Problem: at which share of S replaced by Se does the mean nearest-neighbour distance of PtTeS (P-3m1) reach 2.5885 Å, within 0.0030 Å? Calculations with r2SCAN+D3(BJ) in the unnamed code answer this. The setting must be one of 0, 16.7, 50, 83.3 and 100 %, as no other runs are possible.

At 50 %, the first run gives 2.5814 Å.

Since the value is too low and a single run gives no direction, a second run follows at 83.3 %, with 2.5900 Å. That result is close enough to the target of 2.5885 Å, and the search stops after two runs.